# Search over share of Ga replaced by Sc for the density of AlGa3In2N6 (Cm)

This search looks for the share of Ga replaced by Sc that gives AlGa3In2N6 (Cm) a density of 5.86 g/cm³, with a tolerance of 0.06 g/cm³. All runs use PBE in CP2K. Runs are available only at 0, 33.3, 66.7 and 100 %.

A first calculation at 33.3 % yields 5.40 g/cm³. The value is below the target. To find the direction, a second run is made at 66.7 %, giving 4.99 g/cm³. The last step went the wrong way, so the next run is on the other side, at 0 %. It gives 5.86 g/cm³. This meets the target of 5.86 g/cm³ within the tolerance, and the search stops after three runs.